### Tuning the density of KLiBi2O6 (R32) by strain along [1-100] under uniaxial stress

For KLiBi2O6 (R32), we need the strain along [1-100] under uniaxial stress at which its density comes to 6.93 g/cm³ within 0.01 g/cm³. We find it with PBEsol runs in VASP. Runs can only be done at -3, -2, -1 and 0 %.

We start at 0 % and obtain 6.84 g/cm³. It is known that stretching a crystal usually lowers its density. As the current value is too low, the search moves to -1 % and obtains 6.87 g/cm³. Drawing a straight line through the last two points puts the target near -3.0 %. We run the closest available setting, -3 %, and get 6.93 g/cm³. Since this falls within the tolerance, no further run is needed.